Among 10 crystals that contain phosphorus, which one has a formation energy of −0.55 eV/atom, to within 0.02 eV/atom? Candidates are calculated one after the other with AM05 in SIESTA 5.4.2. The table below gives the known mean atomic mass of every candidate.

| candidate | mean atomic mass (u) |
|---|---|
| GaTlAsP (Pmm2) | 95.00 |
| GaAu5P (P4/mmm) | 155.08 |
| Ga2AsP (Cm) | 61.34 |
| In2AsP (Cm) | 83.88 |
| Ti2Tl2AsPSe10 (Cm) | 87.51 |
| Al2AsP (Cm) | 39.96 |
| NbP (WC type) | 61.94 |
| Al2GaInP4 (R3m) | 45.30 |
| Mg3Ag2P2S (P4/mmm) | 47.83 |
| In2SbP (R3m) | 95.59 |

The selection of candidates is guided by earlier results for crystals that contain phosphorus, in which a higher mean atomic mass mostly goes with a higher formation energy.

The first candidate is GaAu5P, whose formation energy comes out as 0.07 eV/atom. Since the result exceeds the target, the next candidate should have a lower mean atomic mass. Ti2Tl2AsPSe10, at 87.51 u, is selected and yields −0.54 eV/atom. The target of −0.55 eV/atom is met by Ti2Tl2AsPSe10, which gives −0.54 eV/atom. In total, two runs were required.